Tuning the density of states near the Fermi level of Zr2Ge2SnC (I-4m2) by biaxial strain in the (001) plane

To find the biaxial strain in the (001) plane at which Zr2Ge2SnC (I-4m2) had a density of states near the Fermi level of 0.512 states/eV per atom, within 0.005 states/eV per atom, a series of PBE calculations was run in FLEUR MaX-R8.1. The structures used here had previously been relaxed with r2SCAN. The calculations were restricted to the settings -4.5, -3, -1.5 and 0 %, and no other values were accessible.

The first value obtained, at -3 %, was 0.452 states/eV per atom. Too low a value had been obtained, and with only one run the direction was unclear. At 0 %, the second run gave 0.419 states/eV per atom. Reversing the direction of the last step, a run at -4.5 % gave 0.510 states/eV per atom. The result lay within the tolerance of the target, so the search for 0.512 states/eV per atom was complete after three runs.